**Screening of crystals of 5 elements for a specified band gap**

We require a crystal, from 12 crystals of 5 elements, whose band gap is 2.35 eV (tolerance 0.10 eV). Each candidate is calculated in turn with VASP at the PBEsol level. The volume per atom of each candidate is known from earlier calculations and is listed below.

| candidate | structure | volume per atom (Å³) |
|---|---|---|
| LaLuTaNbO8 | P2 | 12.646 |
| CsRbMnHgF6 | P4/nmm | 19.362 |
| Ti2Al2CoNiRh2 | Cmmm | 13.101 |
| SrCaNbGaO6 | I-4 | 11.824 |
| ZrSiGeSnO8 | P-1 | 10.411 |
| ScInSiSnO7 | P1 | 13.123 |
| Mg3ZnSi2Ge2N8 | P1 | 11.089 |
| Lu2TaNbSi4O16 | P-4m2 | 10.728 |
| Ga3In3Sb3As2P | Pm | 27.901 |
| ZrRuSnPbO6 | Imm2 | 13.181 |
| AlGaIn2SbAs3 | Amm2 | 26.853 |
| AlGaIn4As3P3 | Cm | 24.926 |

Among crystals of 5 elements, a larger volume per atom has generally gone with a smaller band gap in earlier results, and the search is steered accordingly.

Ga3In3Sb3As2P was calculated first and gives 0.00 eV. The value falls short of the target. We therefore moved to CsRbMnHgF6, whose volume per atom is smaller at 19.362 Å³, and obtained 1.41 eV. The last two results, joined by a straight line, point to a volume per atom of about 13.669 Å³. ZrRuSnPbO6, with 13.181 Å³, is the closest remaining candidate and gives 0.00 eV. The result for ZrRuSnPbO6 does not follow the trend with volume per atom, so the volume per atom is clearly not all that counts. Next comes ZrSiGeSnO8, chosen for its smaller volume per atom of 10.411 Å³ because the last result was too low, and it yields 2.35 eV. That identifies the crystal sought. The search is complete after four runs.